The task is to find the pressure that gives TaNb3N4 (R-3m) a mean nearest-neighbour distance of 2.1891 Å within 0.0007 Å. Each run is an r2SCAN calculation in VASP. The set of possible settings is fixed: 0, 2.5, 5 and 7.5 GPa.

The first run is at 0 GPa and gives 2.1941 Å. So far the value is too high. The next setting follows from the fact that pressure usually brings the atoms closer together, which points to 2.5 GPa. Its result is 2.1890 Å. With this result inside the tolerance, the search is complete after two runs. An interpolation between the runs puts the exact value of 2.1891 Å at roughly 2.45 GPa.